# Search among films with (111) faces for a target electron affinity

Sought is the crystal among 13 films with (111) faces with an electron affinity of 4.206 eV, within 0.200 eV. The electron affinity is calculated one candidate at a time with LDA in GPAW. From previous calculations, the band gap is available for each candidate. These values are given below.

| candidate | crystal structure | film | band gap (eV) |
|---|---|---|---|
| Si(111) | diamond | 6.3 Å, H-capped | 1.3 |
| Ag6SO2(111) | – | 8 Å, S at the surface | 1.0 |
| K2Se(111) | antifluorite | 17.2 Å | 2.0 |
| Cs2TeCl6(111) | Fm-3m | 17.4 Å | 2.4 |
| CsAgGeCl6(111) | – | 11 Å, Ag at the surface | 1.4 |
| CsLiGeCl6(111) | – | 11 Å, Li at the surface | 1.7 |
| Ag6SeO2(111) | – | 8 Å, Se at the surface | 1.0 |
| SnF2(111) | fluorite | 16.7 Å | 3.0 |
| Cs2GeCl6(111) | Fm-3m | 5.7 Å | 2.3 |
| Ge(111) | diamond | 19.5 Å, H-capped | 0.2 |
| Ag2O(111) | – | 8 Å, O at the surface | 0.6 |
| CaF2(111) | fluorite | 9.2 Å | 6.9 |
| K2S(111) | antifluorite | 12.5 Å | 2.2 |

In choosing among the candidates, use is made of the observation that, for films with (111) faces, a larger band gap mostly goes with a smaller electron affinity.

For K2Se(111), the first candidate, the electron affinity comes out as 1.563 eV. Since the value is too low, Ge(111) is calculated next for its smaller band gap of 0.2 eV. The result is 4.187 eV. This matches 4.206 eV within the tolerance, so the search is concluded with this crystal.